We look for the biaxial strain in the (001) plane at which Mg2Sn (antifluorite) has a density of 3.49 g/cm³. A deviation of up to 0.01 g/cm³ is accepted. Each run is a PBEsol calculation with the unnamed code. The list of possible settings is fixed: -1.5, 0, +1.5 and +3 %. Runs at other settings are not possible.

Run 1 is at 0 % and gives 3.62 g/cm³.

So far the result is too high. From physics, stretching a crystal usually lowers its density. The next setting is chosen on the side this points to. +3 % gives 3.49 g/cm³.

This matches 3.49 g/cm³ within the tolerance. No further runs are needed.